On the biaxial strain in the (010) plane required for a given mean nearest-neighbour distance of WMo3S8 (Pmm2)

This section seeks the biaxial strain in the (010) plane that brings the mean nearest-neighbour distance of WMo3S8 (Pmm2) to 2.4151 Å within 0.0010 Å, using a series of PET-MAD-S 1.6+D3(BJ) calculations in UPET. The set of settings at which calculations were possible is limited to -0.75, 0, +0.75 and +1.5 %.

A first run is made at 0 %, giving 2.4035 Å.

The search has so far produced a value that is too low. As stretching a crystal usually moves its atoms apart, the next run is made at +1.5 %, which returns 2.4157 Å.

With this result inside the tolerance, the search is complete after two runs.